**Search among crystals of space group Pmn2_1 for a target formation energy**

For 10 crystals of space group Pmn2_1, the question is which one has a formation energy of -0.899 eV/atom within 0.090 eV/atom. Runs use PBEsol with Quantum ESPRESSO 7.5, one crystal at a time.

For every candidate the mean atomic mass is available beforehand:

<table>
<tr><th>candidate</th><th>mean atomic mass (u)</th></tr>
<tr><td>NiPdGe2</td><td>77.59</td></tr>
<tr><td>NiPdSn2</td><td>100.63</td></tr>
<tr><td>CuAuGe2</td><td>101.44</td></tr>
<tr><td>TiGeO4</td><td>30.75</td></tr>
<tr><td>TiWO5</td><td>44.53</td></tr>
<tr><td>CoNiSiGe</td><td>54.59</td></tr>
<tr><td>NbBrN</td><td>62.27</td></tr>
<tr><td>GePbO4</td><td>57.30</td></tr>
<tr><td>Al2PN</td><td>24.74</td></tr>
<tr><td>AuPdGe2</td><td>112.16</td></tr>
</table>

The candidates are crystals of space group Pmn2_1. Earlier results for crystals of space group Pmn2_1 indicate that a higher mean atomic mass mostly comes with a higher formation energy, and this guides which candidate is tried. The first candidate is TiGeO4, with a formation energy of -2.447 eV/atom. This is too low, so a crystal with a higher mean atomic mass is next: NiPdSn2, with 100.63 u. It gives -0.380 eV/atom. Linear estimate: a mean atomic mass of about 83.08 u. The nearest remaining candidate, NiPdGe2 (77.59 u), gives -0.397 eV/atom. Too high: the search moves to a lower mean atomic mass, choosing NbBrN (62.27 u). The result is -0.929 eV/atom. The value lies within the tolerance, so this crystal is the answer to the search.